## Finding a crystal with a chosen formation energy among crystals that contain ruthenium

Which of 12 crystals that contain ruthenium has a formation energy of -2.11 eV/atom, within 0.08 eV/atom? We calculate the formation energy for one candidate at a time, using PBE in ABINIT 10.8.3. The mean atomic mass is already known for every candidate. It is listed below.

```
candidate	structure	mean atomic mass (u)
TaRu3N4	P-3m1	67.5
RuMo	P-3m1	98.5
NbAl2Ru3	P-3m1	75.0
Ca2RuO4	I4/mmm	35.0
RuMo	CsCl type	98.5
NbRuO4	Cmmm	43.0
Al3Ru2	I4/mmm	56.6
LaRu2Si2	I4/mmm	79.4
Ru4Si3Sn	R3	75.9
NiPtRu2	P-6m2	114.0
Ru2Mo	cubic Laves	99.4
Ru3W2	R-3m	134.2
```

Among crystals that contain ruthenium, a higher mean atomic mass has mostly gone with a higher formation energy in earlier results. This helps us decide which candidate to try. Our first calculation is for NbRuO4. The formation energy is -1.79 eV/atom. That is too high, so next we pick a crystal with a lower mean atomic mass: Ca2RuO4, at 35.0 u. It gives -2.06 eV/atom. This is within the tolerance of the target, so this crystal is the one we were looking for.